Which of 10 crystals of space group P3m1 has a volume per atom of 23.86 Å³, within 0.80 Å³? The volume per atom is calculated for one candidate at a time. The calculations use optB88-vdW in SIESTA 5.4.2. The table lists the mean atomic mass of each candidate. These values are already known.

```
candidate   mean atomic mass (u)
InCoCu                     79.10
Cd7HgTe2S6                 89.69
Al2InN3                    35.13
Si3Ge4C                    48.35
Pt3Te2Se4                 128.48
Al2InSb3                   89.01
HgPbS2                    117.98
AlGa2AsP2                  50.55
Zn6Te2Se3S                 76.37
Si3GeC4                    25.62
```

Among crystals of space group P3m1, a higher mean atomic mass mostly goes with a larger volume per atom. Earlier results show this. We use it to pick the next candidate. The first calculation is for Al2InN3. It gives a volume per atom of 12.48 Å³. The value falls short. So the search moves to a higher mean atomic mass. Next is Al2InSb3, with 89.01 u. It yields 32.55 Å³. A straight line through the last two results puts the target at a mean atomic mass of about 65.68 u. Among the crystals left, Zn6Te2Se3S comes nearest, at 76.37 u. It gives 24.57 Å³. The value lies within the tolerance. The crystal we wanted has been found.